The task is to find, among 10 crystals that contain lead, one whose volume per atom is 12.825 Å³, within 0.800 Å³. Candidates are calculated one after another with PBE in SIESTA.

The mean atomic masses of all candidates are available beforehand and listed here:

<table>
<tr><th>candidate</th><th>structure</th><th>mean atomic mass (u)</th></tr>
<tr><td>V2Pb3O7</td><td>I4/mmm</td><td>70</td></tr>
<tr><td>Mg2Pb4SeS5</td><td>P3m1</td><td>93</td></tr>
<tr><td>BaSrPb2O6</td><td>P4/mmm</td><td>74</td></tr>
<tr><td>BaRu2PbO6</td><td>I-42m</td><td>64</td></tr>
<tr><td>ZrPbS</td><td>P4/nmm</td><td>110</td></tr>
<tr><td>Zn2GePbO6</td><td>R3</td><td>51</td></tr>
<tr><td>Li2InPb</td><td>Heusler</td><td>84</td></tr>
<tr><td>SnPbF4</td><td>P4/mmm</td><td>67</td></tr>
<tr><td>GeSnPb6</td><td>P-42m</td><td>179</td></tr>
<tr><td>Pb2C</td><td>Imma</td><td>142</td></tr>
</table>

Earlier results for crystals that contain lead point to a trend. A higher mean atomic mass mostly comes with a larger volume per atom, so we pick candidates accordingly.

1. For ZrPbS, the first crystal calculated, the volume per atom is 22.617 Å³.
2. The last value is too high. A lower mean atomic mass points to V2Pb3O7, at 70 u, which gives 13.164 Å³.

This crystal meets the target, and the search ends after two runs.